I looked for the biaxial strain in the (001) plane that gives Sr2TaAlO6 (P4/mmm) a volume per atom of 11.672 Å³, allowing 0.030 Å³ either way. The calculations use PET-MAD-S 1.6 in UPET 0.3.1. The available runs cover -2, -1, 0, +1 and +2 % and nothing in between.

Starting at 0 %, I obtain 11.983 Å³. With the value too high, I used what is known from physics: stretching a crystal usually gives it more volume. That pointed me to -2 %, and the run gave 11.685 Å³. This lies close enough to the target of 11.672 Å³, and I stopped after two runs.